Which of 14 crystals of four elements comes to a density of 9.22 g/cm³, within 0.20 g/cm³, is found by calculating the candidates one after another with SevenNet-0 in SevenNet 0.13.0. To guide the choice, the table below gives the mean atomic mass of each candidate, which is known in advance.

\begin{tabular}{lr}
\hline
candidate & mean atomic mass (u) \\
\hline
ScAl2InN4 (P-42m) & 33.72 \\
MgCd2C3N6 (C2/m) & 30.77 \\
AlGa2Sb2As (I-4m2) & 80.81 \\
Zr2HfWSi4 (Pm) & 82.14 \\
MnCoNiPt (Imma) & 91.91 \\
MgZn3Cd2O6 (R3) & 45.10 \\
LuYTi2O6 (P4/mmm) & 45.56 \\
SrCaPBr (P4/mmm) & 59.64 \\
AlInBiP (R3m) & 95.44 \\
Si2GeSnO8 (Imm2) & 31.29 \\
HfTiMo2O8 (P2/m) & 45.52 \\
HfTi2WO8 (Cmm2) & 48.84 \\
RuGePb2O6 (I4/m) & 68.41 \\
LaHfFe4Si4 (C2/m) & 65.31 \\
\hline
\end{tabular}

In earlier results for crystals of four elements, the mean atomic mass and the density have mostly risen together, so that a higher mean atomic mass meant a higher density. The search follows this trend.

For Si2GeSnO8, tried first, the density is 5.43 g/cm³. To bring the value up toward the target, we take RuGePb2O6, with a higher mean atomic mass of 68.41 u. Its result is 9.27 g/cm³. With this, the target of 9.22 g/cm³ is met within the tolerance, and the search among the crystals is over.